Problem: at which share of Se replaced by S does the density of HfSe2 (CdI2 type) reach 7.114 g/cm³, within 0.080 g/cm³? We answer this with calculations using rev-vdW-DF2 in CP2K 2026.2. The calculations are limited to the settings 0, 16.7, 50, 83.3 and 100 %.

The first run is at 83.3 %. It gives 6.464 g/cm³. We are below the target. To find the direction, we make a second run at 100 %. It yields 6.258 g/cm³. A linear estimate from the last two runs gives about 31 %. The nearest setting we can use is 16.7 %. There the value is 7.281 g/cm³. The target is enclosed by the runs at 16.7 % and 83.3 %. A run at 50 %, inside this range, gives 6.869 g/cm³. The settings 16.7 % and 50 % are neighbours. The target 7.114 g/cm³ lies between their results. Neither result is within the tolerance, however. The closer of the two is 16.7 %, with 7.281 g/cm³. A straight line between the two results reaches the target at about 30 %.